The volume per atom of Sr2TiSnO6 (P4/mmm) is to reach 12.486 Å³ within 0.030 Å³. The pressure needed is found by calculations with vdW-DF-C09 in SIESTA. Of all settings, only 0, 2, 4 and 8 GPa can be used for runs.

At 0 GPa the value is 12.790 Å³.

The value so far is too high. Since pressure lowers the volume per atom, the next setting is 4 GPa, which gives 12.498 Å³.

That matches 12.486 Å³ within tolerance, and the search stops here, after two runs.